# Finding the biaxial strain in the (0001) plane that gives InFe2Co4Si (R-3m) its wanted volume per atom

This search asks at which biaxial strain in the (0001) plane InFe2Co4Si (R-3m) reaches a volume per atom of 12.740 Å³, within 0.020 Å³. VASP with PBE supplies the values. Only the settings 0, +1, +2 and +3 % are available for a run, and the search stays within them.

Starting at 0 %, we find 12.253 Å³.

The current result is too low. Since stretching a crystal usually gives it more volume, the next run moves to +1 %, which gives 12.400 Å³.

Drawing a straight line through the last two results, we expect the target at about +3.3 %. The closest setting we can use is +3 %, which yields 12.733 Å³.

This lies within the tolerance, so the search stops after three runs.